# Finding the biaxial strain in the (111) plane that gives K2NaAlF6 (Fm-3m) a target mean nearest-neighbour distance

For K2NaAlF6 (Fm-3m), we search for the biaxial strain in the (111) plane that gives a mean nearest-neighbour distance of 2.0771 Å within 0.0005 Å, using MACE-MPA-0+D3(BJ) in MACE. A run is possible at -0.75, 0, +0.75 and +1.5 %, and at no setting in between or beyond.

Starting at 0 %, the calculation gives 2.0846 Å. The value so far is too high. Since stretching a crystal usually moves its atoms apart, the search moves to -0.75 %, which gives 2.0773 Å. The target, 2.0771 Å, is reached within the tolerance, and the search stops.